This section determines, by r2SCAN calculations in VASP, the thickness of a film with (001) faces that brings the mean nearest-neighbour distance of LaC2 (I4/mmm) to 1.714 Å within 0.001 Å. The set of permitted settings is restricted to 6.5, 9.8, 13.1 and 16.3 Å.

Run 1: at 9.8 Å, result 1.709 Å. Result below target, direction unknown. Second run at 16.3 Å: 1.720 Å.

With the target enclosed between the values at 9.8 Å and 16.3 Å, the next setting is 13.1 Å, which lies between them. It yields 1.714 Å. The result lies within the tolerance, so the search ends here.

Every run from the preceding description appears in the table below, in sequence.

| thickness (Å) | mean nearest-neighbour distance (Å) |
|---|---|
| 9.8 | 1.709 |
| 16.3 | 1.720 |
| 13.1 | 1.714 |